Change in volume per atom across point defects in crystals that contain molybdenum: looking for a match

I want to find which of 11 point defects in crystals that contain molybdenum has a change in volume per atom of 1.854 %, within 0.100 %. I calculate the change in volume per atom for one candidate at a time with SevenNet-l3i5+D3(BJ) in SevenNet. The distance to the site's neighbours for every candidate is known from previous runs. Here they are:

| candidate | crystal structure | defect | mean distance to neighbours (Å) |
|---|---|---|---|
| W2Mo2Te3S5 | P3m1 | As-doped, cell of 36 atoms | 2.5756 |
| W2Mo2Se7S | Pm | P-doped, cell of 24 atoms | 2.4190 |
| W2Mo2Se3S5 | P3m1 | Sb-doped, cell of 36 atoms | 2.6953 |
| WMo3Se4S4 | R3m | P-doped, cell of 24 atoms | 2.4053 |
| WMoTe2S2 | P3m1 | Sb-doped, cell of 24 atoms | 2.7511 |
| MoS2 | R3m | In-doped, cell of 36 atoms | 2.5696 |
| Mo4Te4Se3S | P3m1 | I-doped, cell of 36 atoms | 2.7270 |
| Mo2Te3Se | P3m1 | As-doped, cell of 24 atoms | 2.5500 |
| W3MoS8 | Pmm2 | Sb-doped, cell of 24 atoms | 2.7096 |
| Mo2Se3S | P3m1 | Sb-doped, cell of 24 atoms | 2.6987 |
| WMoSe4 | P-6m2 | As-doped, cell of 24 atoms | 2.5280 |

Among point defects in crystals that contain molybdenum, a larger distance to the site's neighbours has mostly gone with a larger change in volume per atom in earlier results, so I let that guide the choice.

The first candidate is Sb-doped Mo2Se3S, and its change in volume per atom comes out as 4.099 %. The result is above the target, so I picked As-doped Mo2Te3Se, with a smaller distance to the site's neighbours of 2.5500 Å. Result: -0.694 %. That falls short, so I went to a larger distance to the site's neighbours with Sb-doped W2Mo2Se3S5 (2.6953 Å): 1.788 %. Good enough: this crystal meets the target, and it took three runs.